The aim is to find the share of Ga replaced by Al at which the Young's modulus of BeGa2O4 (P2_1/m) comes to 172.50 GPa, within 2.00 GPa. Calculations with PBE in the unnamed plane-wave code are used for this. The available settings are limited to 25, 50, 75 and 100 %, and no runs can be made at other values.

The initial run at 25 % gives a value of 143.01 GPa. Since the first run was made at an extreme setting and returned a value that was too low, the search can continue in one direction only. The next run used 75 % and gave 162.75 GPa. By a linear estimate from the last two runs, the target lies near 100 %. The closest available setting, 100 %, gives 173.01 GPa. The result lies within the tolerance of the target value, so the search is complete after three runs.